**Adjusting the band gap of Ge3SnSe3S (Pm) by varying the strain along [010] under uniaxial stress**

This section shows how the strain along [010] under uniaxial stress needed for a band gap of 1.000 eV in Ge3SnSe3S (Pm) can be found by calculation. We accept a deviation of 0.006 eV and use G0W0@PBE in VASP 6.6.1. It should be mentioned that the crystal structures were taken from an earlier relaxation with rev-vdW-DF2. Only the settings 0, +1.2, +2.4 and +3.6 % are available for the calculations.

A first calculation is made at +3.6 %. The result is 1.040 eV.

Since the first run sat at the edge of the available settings and its value was too high, the remaining settings all lie on one side. Of these, +2.4 % is tried next and gives 1.002 eV.

At +2.4 % we obtain 1.002 eV, which is within the tolerance. The search is complete after two runs.